Aim: to find the strain along [1-100] under uniaxial stress at which the transverse strain of Hf2NbO6 (P-3m1) reaches 0.563 %, within 0.060 %. Method: PBEsol calculations in VASP. Calculations can be carried out at the following settings only: -1.5, -0.75, +0.75 and +1.5 %.

An initial run at +1.5 % returns -0.569 %. At this stage the result is too low, and a crystal that is stretched in one direction usually shrinks across it. Setting -0.75 % is therefore run next. It gives 0.299 %.

On a linear estimate the target lies at about -1.43 %. Of the settings available, -1.5 % is nearest. It gives 0.602 %. This is within the tolerance, and the search ends.